Task: find the biaxial strain in the (0001) plane that gave ScIn3N4 (P3m1) a volume per atom of 15.25 Å³, to within 0.02 Å³. The calculations were done with PBEsol in VASP. Runs could be carried out only at -1.6, -0.8, 0, +0.8 and +1.6 %, so the search was restricted to these settings.

At 0 %, the first calculation gave 15.15 Å³. The result so far was too low. Since stretching a crystal usually gives it more volume, the next run used +1.6 %, which gave 15.37 Å³. Drawing a straight line through the last two results, we estimated the target at about +0.73 %. We ran at +0.8 %, the nearest available setting, and obtained 15.26 Å³. This met the target: at +0.8 % the result was 15.26 Å³.